Problem: determine the pressure that gives Al2PN (P3m1) a band gap of 1.18 eV ± 0.01 eV. Method: PBE0, as run in PySCF 2.15.1. The structures were not relaxed with the method used here but were obtained earlier with PBE. Only the settings 0, 5, 10, 15 and 20 GPa can be computed.

A first calculation at 0 GPa gives 1.27 eV. An extreme setting was used first, and the value it produced is above the target. Because no setting lies further out, the search proceeds inward to 5 GPa, which gives 1.23 eV. A straight line through the last two points puts the target near 11.2 GPa. We run at 10 GPa, the nearest available setting, and obtain 1.18 eV. This agrees with the target of 1.18 eV to within the tolerance, which ends the search after three runs.